Which of the crystals that contain phosphorus has the wanted minimum direct gap

This section searches 12 crystals that contain phosphorus for a minimum direct gap of 3.348 eV, with a tolerance of 0.090 eV. The calculations use G0W0@PBE in ABINIT 10.8.3 and proceed candidate by candidate. Before these calculations, the structures were relaxed with PBEsol.

The following table gives the known mean atomic mass of each candidate.

```
candidate          mean atomic mass (u)
GaP (zinc blende)                 50.35
Cs4PCl (P-6m2)                    99.68
NaLi2P (Heusler)                  16.96
InP (zinc blende)                 72.90
YGaP2 (P3m1)                      55.14
Al2InAsP2 (P3m1)                  50.94
GaAlP2 (P3m1)                     39.66
In2AsP (P3m1)                     83.88
AlIn2AsP2 (P3m1)                  65.58
CsNa2P (Heusler)                  52.47
BP (wurtzite)                     20.89
Al2AsP (P3m1)                     39.96
```

Among crystals that contain phosphorus, a higher mean atomic mass has in earlier results mostly gone together with a smaller minimum direct gap. The search draws on this tendency. Starting with YGaP2, we obtain 1.671 eV. Since the value is too low, the next candidate should have a lower mean atomic mass. For NaLi2P (16.96 u), the result is 3.409 eV. This value is close enough to the target of 3.348 eV. The search among the crystals ends here.